Which of 13 crystals of space group R3m has a formation energy of -1.21 eV/atom, within 0.10 eV/atom? The formation energy is calculated with r2SCAN+D3(BJ)-ATM in the unnamed code, one candidate at a time.

Earlier calculations give the volume per atom of each candidate:

| candidate | volume per atom (Å³) |
|---|---|
| KNbO3 | 12.908 |
| Al2InBSb4 | 27.724 |
| Al2InBP4 | 19.407 |
| Al2GaIn2N5 | 12.527 |
| NaMoSO | 13.461 |
| YSc2In2N5 | 12.419 |
| ZnAlInO4 | 11.113 |
| RbTaO3 | 13.170 |
| Hg5Te4Se | 33.810 |
| Al2InBAs4 | 21.759 |
| Ga2O3 | 10.136 |
| Ga2SbP | 24.123 |
| AlGaTeSe2 | 23.634 |

For crystals of space group R3m, earlier results link a larger volume per atom mostly to a higher formation energy. The next candidate is picked accordingly.

Start with Al2InBSb4: 0.08 eV/atom. To come down, the search turns to a smaller volume per atom: Al2InBP4 (volume per atom 19.407 Å³) yields -0.31 eV/atom. The result is too high. RbTaO3, with the smaller volume per atom of 13.170 Å³, follows and gives -2.87 eV/atom. Too low. Next is NaMoSO, whose volume per atom is larger (13.461 Å³). Result: -1.29 eV/atom. This crystal is therefore the answer, found after four runs.